A target uniaxial stress of -0.663 GPa, with a tolerance of 0.100 GPa, is set for Be4CdTe5 (I-4m2). The required strain along [001] under uniaxial stress is located by calculations with GFN1-xTB in tblite 0.8.0. Calculations can be carried out at -1.6, -0.8, +0.8 and +1.6 % and at no other settings.

A value of 1.352 GPa results from the initial run at +1.6 %.
Because more stretching needs more tensile stress, and the value so far is too high, the search was moved to +0.8 %. A value of 0.669 GPa was found.
A linear estimate from the last two runs places the target at about -0.76 %. The run is made at -0.8 %, the nearest available setting, and gives -0.672 GPa.
The tolerance is met, and the search is concluded after three runs.